The search seeks, among 8 crystals that contain tungsten, one with a formation energy of −0.552 eV/atom to within 0.030 eV/atom, calculating each candidate in turn with PBE in SIESTA. The table lists the known mean atomic mass of every candidate.

```
candidate  structure  mean atomic mass (u)
Hf3W4Si5          Cm                117.60
NbVW2           P2/m                127.88
WAs           I4_1md                129.38
ReWO6         P4/mmm                 58.26
WMoSi4        P4/mmm                 65.36
YTaW2Mo2        Imm2                138.24
W2Si3Ge         Aem2                 87.43
WMoSe6          P4mm                 94.20
```

In earlier results for crystals that contain tungsten, those with a higher mean atomic mass mostly showed a higher formation energy. Candidates are chosen with this in mind.

The first calculation, of WMoSe6, yields 0.154 eV/atom.

Too high, so the search turns to a lower mean atomic mass, choosing WMoSi4 (65.36 u), which gives −0.410 eV/atom.

The value is too high. ReWO6 is calculated next, because its mean atomic mass of 58.26 u is lower. The result is −1.927 eV/atom.

The results so far and the search rule place the sought crystal at a mean atomic mass between 58.26 u and 65.36 u, but none of the remaining candidates falls in this range. The closest result, −0.410 eV/atom, was obtained for WMoSi4.